## Finding the isotropic strain at which SiC (P6_3mc) reaches a target volume per atom

Which isotropic strain gives SiC (P6_3mc) a volume per atom of 9.84 Å³, within 0.05 Å³? Runs with PBE in the unnamed code are carried out until this is settled. Each run must use one of the following settings: -3, -2.25, -1.5, -0.75 and 0 %.

At 0 %, the calculation yields 10.50 Å³. The value obtained so far is too high. Since a stretched lattice has more volume per atom, the next run uses −0.75 %, which gives 10.26 Å³. A straight line through the last two runs reaches the target at about −2.06 %. The nearest available setting is −2.25 %, which gives 9.81 Å³. With this value the target of 9.84 Å³ is met within the tolerance, and the search is finished.

For reference, the following table summarises every run in the sequence in which it was performed.

| strain (%) | volume per atom (Å³) |
|---|---|
| 0 | 10.50 |
| −0.75 | 10.26 |
| −2.25 | 9.81 |